At which biaxial strain in the (001) plane does the strain normal to the plane of Al2GaInO6 (Cm) come to -1.022 %, within 0.090 %? The question is addressed by calculations with PET-MAD-S 1.6, carried out in UPET. Runs can be carried out at -1, -0.5, +0.5 and +1 %, and at no other settings.

A first calculation is made at +0.5 % and gives -0.504 %. As the result is too high and a crystal that is stretched in a plane usually gets thinner across it, the search moves to +1 %. That run gives -0.985 %. In total two runs were needed, as this result falls within the tolerance.